At which share of La replaced by Y does La (fcc) reach a Debye temperature of 69.29 K, within 10.00 K? This is determined by calculations with PET-OMAD-S in UPET. Runs exist for 0, 25, 50, 75 and 100 % only. Other settings are not covered.

The search starts at 25 %, which gives 99.72 K. Too high. To find the direction, the next run is made at 50 %, giving 142.81 K. A straight line through the last two runs reaches the target at about 7 %. The nearest available setting is 0 %, which gives 51.12 K. Result: no setting within the tolerance. Neighbouring settings 0 % and 25 % give values on either side of 69.29 K. The nearer one is 0 %, at 51.12 K. Interpolating linearly, 69.29 K would be reached at about 9 %.